### The change in volume per atom of indium-doped crystals: locating a crystal with a wanted value

Here it is shown how one of 13 indium-doped crystals can be found with a change in volume per atom within 0.050 % of 2.199 %. Each calculation is made with r2SCAN in GPAW and covers a single candidate. Before the search is started, the known values of distance to the site's neighbours for the candidates are listed, taken from earlier calculations.

```json
[
  {"candidate": "CdAs2", "crystal structure": "I4_122", "defect": "In-doped, cell of 24 atoms", "mean distance to neighbours (Å)": 2.777},
  {"candidate": "ZrAl3", "crystal structure": "I4/mmm", "defect": "In-doped, cell of 32 atoms", "mean distance to neighbours (Å)": 2.983},
  {"candidate": "Nb3Al", "crystal structure": "Pm-3n", "defect": "In-doped, cell of 32 atoms", "mean distance to neighbours (Å)": 2.972},
  {"candidate": "Pd", "crystal structure": "fcc", "defect": "In-doped, cell of 27 atoms", "mean distance to neighbours (Å)": 2.784},
  {"candidate": "MgZn2O3", "crystal structure": "R3", "defect": "In-doped, cell of 24 atoms", "mean distance to neighbours (Å)": 2.110},
  {"candidate": "ZnHgTeS", "crystal structure": "R3m", "defect": "In-doped, cell of 28 atoms", "mean distance to neighbours (Å)": 2.606},
  {"candidate": "Si7Ge2C3", "crystal structure": "Cm", "defect": "In-doped, cell of 36 atoms", "mean distance to neighbours (Å)": 2.478},
  {"candidate": "Si5Ge7", "crystal structure": "Cm", "defect": "In-doped, cell of 36 atoms", "mean distance to neighbours (Å)": 2.536},
  {"candidate": "GeSnO4", "crystal structure": "P-42_1m", "defect": "In-doped, cell of 24 atoms", "mean distance to neighbours (Å)": 2.113},
  {"candidate": "MgZnCd2O4", "crystal structure": "Pm", "defect": "In-doped, cell of 32 atoms", "mean distance to neighbours (Å)": 2.078},
  {"candidate": "Ti3Al", "crystal structure": "P6_3/mmc", "defect": "In-doped, cell of 24 atoms", "mean distance to neighbours (Å)": 2.906},
  {"candidate": "HfGeSn2O8", "crystal structure": "Immm", "defect": "In-doped, cell of 24 atoms", "mean distance to neighbours (Å)": 2.133},
  {"candidate": "AlGeP", "crystal structure": "P3m1", "defect": "In-doped, cell of 24 atoms", "mean distance to neighbours (Å)": 2.576}
]
```

Earlier results for indium-doped crystals show that those with a larger distance to the site's neighbours mostly have a smaller change in volume per atom. This is used to guide the choice of the next candidate. The first candidate is In-doped Si5Ge7, for which a change in volume per atom of 1.298 % is obtained. A smaller distance to the site's neighbours should bring the value up, so In-doped HfGeSn2O8 is chosen, with 2.133 Å. Its result is 1.462 %. The result lies below the target. For this reason In-doped MgZnCd2O4 is taken next, as its distance to the site's neighbours is smaller (2.078 Å). A value of 2.173 % is obtained. The target, 2.199 %, is met within the tolerance, so the search ends with this crystal after three runs.